Among 8 crystals of space group P1, a crystal with a maximum zone-centre phonon frequency without LO shift of 993.6 cm⁻¹, within 20.0 cm⁻¹, was sought. Candidates were calculated one after another with MACE-MPA-0 in MACE 0.3.16. Earlier calculations had provided the mean nearest-neighbour distance for every candidate. These values are given in the following table.

```
candidate,mean nearest-neighbour distance (Å)
La3Y3TaNbS14,2.57
La3Y3TaNbSe14,2.70
NaLiLa2Hf4O12,2.13
Si3GeP4SeO,2.10
ZrSi2GeN4O2,1.73
Na7AgB4O10,1.74
AlInSiGeO7,1.75
ScInSiSnO7,1.84
```

For crystals of space group P1, a larger mean nearest-neighbour distance had mostly coincided with a lower maximum zone-centre phonon frequency without LO shift in earlier results, so candidates were selected with this in mind. For the first candidate, NaLiLa2Hf4O12, the calculation gave a maximum zone-centre phonon frequency without LO shift of 764.8 cm⁻¹. The result was too low. A candidate with a smaller mean nearest-neighbour distance was therefore chosen, ScInSiSnO7 at 1.84 Å, and it gave 910.4 cm⁻¹. Since the result was too low, the next candidate was chosen with a smaller mean nearest-neighbour distance. This was AlInSiGeO7 (1.75 Å), which gave 1004.5 cm⁻¹. This was the crystal that had been sought, and the search ended there.